I wanted one of 13 sheets that contain gallium with a band gap of 1.10 eV, within 0.06 eV. The candidates were calculated one by one with rev-vdW-DF2 in VASP.

Here is the mean nearest-neighbour distance for each candidate, taken from earlier calculations:

```
candidate                    form  mean nearest-neighbour distance (Å)
GaIn2SeS3            single layer                               2.4796
Ga2TeS               single layer                               2.4847
AlGaO3               single layer                               1.8306
GaSe         parallel, Se over Se                               2.4675
GaSb                 single layer                               2.7839
GaGeBiTe4            single layer                               2.9261
Ga4TeSeS2            single layer                               2.4458
GaSb3Te2Se4              2 layers                               2.7925
GaIn3Se4                 2 layers                               2.5962
Ga2InTeSe2           single layer                               2.5531
Ga2GeTe4                 2 layers                               2.7953
GaInS3                   2 layers                               2.3490
Ga2TeSe              single layer                               2.5203
```

What helps here is that, in earlier results for sheets that contain gallium, a larger mean nearest-neighbour distance has mostly come with a smaller band gap. So the mean nearest-neighbour distance can guide which one to check.

I started with GaSb, which gives 0.00 eV. Since the result is below the target, I picked a crystal with a smaller mean nearest-neighbour distance, GaInS3 with 2.3490 Å, and got 1.76 eV. Going by a straight line through the last two results, the target sits at roughly 2.5121 Å in mean nearest-neighbour distance. Next is Ga2TeSe (2.5203 Å), the closest match left, at 1.16 eV. It's within the tolerance, so this is the one. Total: three runs.